Question: which strain along [1-100] under uniaxial stress brings the minimum direct gap of Bi2Te2Se (R-3m) to 0.54 eV, within 0.01 eV? Method: r2SCAN+D4 in VASP. HSE06+D3 was used for the preceding structure relaxation. Only -1.5, -0.75, 0, +0.75 and +1.5 % can be used as settings.

Starting at 0 % gives a value of 0.50 eV.

The result is too low. With only one point, the direction is unknown. A second run at −1.5 % gives 0.54 eV.

The search ends here, after two runs. The result is within the tolerance.